Using LDA in CP2K 2026.2, we searched for the pressure at which the lattice parameter c of CdSnO2 (P4mm) equalled 4.2230 Å within 0.0200 Å. Only 0, 1.5, 3 and 4.5 GPa were open to calculation, so the answer had to be chosen from among these values.

We began at 0 GPa and obtained 4.3372 Å. At this stage the value was too high. It is known that pressure usually shortens the lattice parameters. The search therefore continued with 3 GPa, and the result was 4.1087 Å.

According to a straight line through the two latest points, the target lay near 1.5 GPa. A run at 1.5 GPa, as close to this as possible, gave 4.2100 Å. This was within the tolerance of the target, and the search ended after three runs.